At what strain along [001] under uniaxial stress does BaCdBiF (P4/nmm) reach a density of 7.408 g/cm³, to within 0.007 g/cm³? To find out, we run r2SCAN calculations in the unnamed code at several settings. You can choose from -2, -1, 0, +1 and +2 %. Other settings cannot be run.

To begin, we calculate at 0 %. The result is 7.356 g/cm³.

The result so far is too low. Since stretching a crystal usually lowers its density, the next run moves to -1 %, which gives 7.389 g/cm³.

A straight line through the last two runs reaches the target at about -1.6 %. The nearest available setting is -2 %, which gives 7.422 g/cm³.

The search ends without a match. The target 7.408 g/cm³ lies between the results for -2 % and -1 %, which are neighbouring settings, but neither result is within the tolerance. The closest is -2 %, with 7.422 g/cm³. A straight line between the two results reaches the target at about -1.6 %.